Screening films with (001) faces by ionisation energy

The question is which of 11 films with (001) faces has an ionisation energy of 8.75 eV, within 0.10 eV. We calculate the ionisation energy one candidate at a time, with HSE06@PBE in GPAW 26.7.0. Before these calculations, the structures had been relaxed with a different method, PBE. For each candidate the band gap is known from earlier calculations, and the values are as follows.

| candidate | crystal structure | film | band gap (eV) |
|---|---|---|---|
| Y2HfO5(001) | Cmcm | 5.4 Å | 4.0 |
| HfSiO4(001) | P2_1/c | 5.0 Å | 5.0 |
| SrO(001) | rock salt | 7.8 Å | 3.7 |
| Cd2P3Cl(001) | C2/c | 11.3 Å | 0.4 |
| MgF2(001) | rutile | 6.2 Å | 8.4 |
| Na3AsS4(001) | P-42_1c | 7.2 Å | 3.3 |
| HfO2(001) | P2_1/c | 10.5 Å | 6.1 |
| AgCl(001) | rock salt | 16.8 Å | 2.5 |
| Al2O3(001) | C2/m | 11.0 Å | 4.5 |
| MgS(001) | rock salt | 10.4 Å | 4.0 |
| LuTaO4(001) | P2/c | 5.2 Å | 5.0 |

Earlier results for films with (001) faces show that those with a larger band gap mostly have a higher ionisation energy, and this guides the choice.

1. The first candidate is Cd2P3Cl(001), and its ionisation energy comes out as 5.45 eV.
2. The result falls short of the target. Next comes Al2O3(001), with a larger band gap of 4.5 eV, and it gives 7.92 eV.
3. From a linear estimate based on the last two results, the target lies at a band gap of about 5.9 eV. The nearest remaining candidate, HfO2(001) with 6.1 eV, gives 8.45 eV.
4. That is too low, so we turn to a crystal with a larger band gap: MgF2(001), whose band gap is 8.4 eV. It gives 10.19 eV.

After four runs, the search ends without a match. Going by the results so far and the rule we used to guide the search, the crystal we want should have a band gap between 6.1 eV and 8.4 eV. None of the untried candidates lies in that interval. The closest result was that of HfO2(001), at 8.45 eV.